We seek the pressure for which the width of the top valence band of BP (P4_2/mnm) equals 3.83 eV within 0.01 eV. The calculations are done with PBE using the unnamed code. Calculations could be carried out at -2, -1, 0, 0.3, 0.7, 1.5, 3, 5, 7.5 and 10 GPa and at no other settings.

The starting point is 0 GPa. It gives 3.62 eV. This is too low. One run does not show which direction to go, so a second run is made at 3 GPa. It gives 3.69 eV. By a linear estimate, the target lies at roughly 9.00 GPa. The run is made at 10 GPa, the nearest available setting. It returns 3.85 eV. Since the target falls between the values at 3 GPa and 10 GPa, we run at 7.5 GPa. This gives 3.80 eV. The settings 7.5 GPa and 10 GPa are neighbours, and their results bracket the target of 3.83 eV. Both results miss the tolerance. The closest result, 3.85 eV, comes from 10 GPa. Interpolating linearly between the two gives an estimate of about 9.00 GPa.